**Which of the crystals of two elements has the wanted effective electron mass**

Which of 11 crystals of two elements has an effective electron mass of 0.28 mₑ, within 0.02 mₑ? The effective electron mass is calculated with PBE in Elk, one candidate at a time. The atomic positions and cells come from an earlier relaxation with PBEsol. The band gap of every candidate is known from previous calculations. Here they are.

\begin{tabular}{lrr}
\hline
candidate & structure & band gap (eV) \\
\hline
SiC & zinc blende & 1.359 \\
ZnTe & zinc blende & 1.334 \\
BaTe & rock salt & 1.551 \\
AlAs & zinc blende & 1.467 \\
ZrSe2 & P4\_2/nmc & 0.437 \\
PbTe & rock salt & 0.715 \\
NaI & rock salt & 3.742 \\
TiO2 & P4\_2/nmc & 2.453 \\
AlN & zinc blende & 3.317 \\
ZrO2 & fluorite & 3.397 \\
NaF & rock salt & 6.319 \\
\hline
\end{tabular}

Earlier results for crystals of two elements show a pattern. Those with a larger band gap mostly have a larger effective electron mass. That helps steer the search.

Starting with ZrSe2, we get 0.11 mₑ. The result is too low. The next pick is BaTe, with a larger band gap of 1.551 eV. It returns 0.36 mₑ. Following a straight line through the last two points leads to a band gap of about 1.195 eV. Among the remaining crystals, ZnTe is closest, at 1.334 eV. It yields 0.09 mₑ. This is below the target. A candidate with a larger band gap should help, and AlAs has one, at 1.467 eV. Its result is 0.32 mₑ. The result is too high. The next pick is SiC, with a smaller band gap of 1.359 eV. It returns 0.29 mₑ. The result for SiC is 0.29 mₑ, which meets the target of 0.28 mₑ. The search needed five runs.